Using PET-OMAD-S in UPET, we search for the pressure at which the elastic constant C44 of MoSi2 (I4/mmm) equals 184.68 GPa within 2.00 GPa. Only the settings 0, 5, 10 and 15 GPa are available for runs.

Run 1 at 15 GPa gives 196.90 GPa.
Since the first run, at an extreme setting, came out too high, settings on only one side are left. Next: 5 GPa, giving 172.16 GPa.
A straight line through the last two runs reaches the target at about 10.1 GPa. The nearest available setting, 10 GPa, gives 184.53 GPa.
This is close enough to the target, and the search ends after three runs.